Goal: the strain along [0001] under uniaxial stress where Ga2AsP (R3m)'s band gap comes to 1.10 eV, within 0.01 eV. Calculations are done with r2SCAN in GPAW. The geometries used here were relaxed with another method, PBE. We can run the calculation at 0, +0.8, +1.6 and +2.4 % only.

First run: 0 %. Result: 1.23 eV.

The first run sat at an end of the range. Its value was too high. So only the settings on one side are left. We try +0.8 % next and get 1.17 eV.

Draw a straight line through the last two results. It meets the target near +1.73 %. So the next run is at +1.6 %, which gives 1.10 eV.

This is within the tolerance of the target value. We stop here after three runs.

The table gives every run from above, in the order of calculation.

| strain (%) | band gap (eV) |
|---|---|
| 0 | 1.23 |
| 0.8 | 1.17 |
| 1.6 | 1.10 |